The aim was to find the pressure at which the lattice parameter a of GaIn3Cu4O8 (P2/m) reached 5.4917 Å, within 0.0100 Å. Calculations with MACE-MPA-0 in MACE were used to answer this. Only the settings 0, 3, 6 and 12 GPa were available for the runs.

The first run, at 0 GPa, gave 5.6838 Å. Because pressure usually shortens the lattice parameters, a result that was too high indicated which side to search next. The workflow ran 3 GPa and obtained 5.6281 Å.

The last two runs, joined by a straight line, pointed to about 10.3 GPa. At 12 GPa, the closest available setting, the result was 5.4868 Å. This was within the tolerance of the target, and the search ended after three runs.